At what biaxial strain in the (0001) plane does Ge3C (P3m1) have an in-plane stress of 2.983 GPa, within 0.300 GPa? Calculations with PBE in VASP answer this. The data cover the settings -1.6, -0.8, +0.8 and +1.6 % and no others.

The first run, at −0.8 %, gives −1.408 GPa. So far the result is too low, and more stretching needs more tensile stress. The search therefore moves to +0.8 %, which gives 1.415 GPa.

A straight line through the last two runs reaches the target at about +1.69 %. The nearest available setting is +1.6 %, which gives 2.799 GPa. With that, the result lies within the tolerance, and the search stops after three runs.